Out of 13 crystals of space group R-3m, the goal is one with a Debye temperature of 431.22 K, within 20.00 K. Candidates are calculated one after another with PET-MAD-S 1.6 in UPET 0.3.1. Previous calculations have already provided the mean nearest-neighbour distance of all candidates, as shown here:

```
candidate    mean nearest-neighbour distance (Å)
Ge2SeS                                      2.75
LiAu4                                       2.76
HfGe5N8                                     1.94
PtSnO2                                      2.07
K4HgAs2                                     2.99
Sc2Ga2InN5                                  2.19
Cs2SnBr3Cl3                                 2.79
Mo2SiC                                      2.26
SnPb6Se7                                    3.08
Zr3Si3N8                                    1.89
CaGa2Sb2                                    2.71
Y2Sc2Al3N7                                  2.19
CuAgSn                                      2.61
```

A rule of thumb from earlier work on crystals of space group R-3m: where the mean nearest-neighbour distance is larger, the Debye temperature is mostly lower. This guides the choice here.

For LiAu4, the first one tried, the Debye temperature is 159.87 K. That is too low, so the next candidate should have a smaller mean nearest-neighbour distance: Mo2SiC, with 2.26 Å. It gives 440.94 K. So this crystal is the one, found after two runs.